**Screening crystals that contain cadmium for a given effective hole mass**

Using VASP 6.6.1 with TPSS, we calculate the effective hole mass of one candidate at a time until one of the 12 crystals that contain cadmium comes within 0.01 mₑ of 0.45 mₑ. The structures used here had already been relaxed with another method, PBEsol.

The table below lists the band gap of each candidate, taken from earlier calculations.

```
candidate     structure  band gap (eV)
Na4MgCdCl8         P2/m           4.45
Mg3Cd2Te2Se3        R3m           0.78
Zn3CdO4            Amm2           0.41
Cd4Te3Se            R3m           0.60
Zn3CdO4           P-43m           0.34
Zn3CdS4            P3m1           1.83
CdZnS2             P3m1           1.64
Cd10Te8SeS           Pm           0.60
CdPbSe2            R-3m           0.49
ZnCdTe2            P3m1           1.03
Cd3SeS2              Cm           1.14
Cd5Te4Se            R3m           0.64
```

We can use what is known about crystals that contain cadmium. In earlier results, those with a larger band gap mostly had a larger effective hole mass, and we choose the next candidate accordingly.

For Zn3CdO4 (P-43m), our first candidate, the calculation gives 0.22 mₑ. Since we are below the target, we move to a larger band gap. The candidate is ZnCdTe2 (1.03 eV), and it gives 0.24 mₑ. To bring the result up, we pick a crystal with a larger band gap, namely CdZnS2 at 1.64 eV. The calculation gives 0.44 mₑ. This result agrees with 0.45 mₑ within the tolerance, and the search ends with this crystal after three runs.